Find the thickness of a film with (11-20) faces for which the minimum direct gap of Zn2CdHgS4 (P3m1) equals 1.54 eV, within 0.04 eV. The calculations use PBEsol and run in VASP. A calculation is possible at 3.9, 5.9, 7.9 and 9.8 Å, but at no other setting.

Start with 3.9 Å. The calculation returns 2.42 eV. Step 2. The value from the first run is too high. That run used an end setting, so all remaining settings lie on one side of it. We take 7.9 Å next. The result is 1.78 eV. The last step went the right way, but not far enough. So the next run is at 9.8 Å, further on. It gives 1.56 eV. That is within the tolerance, and no further run is needed.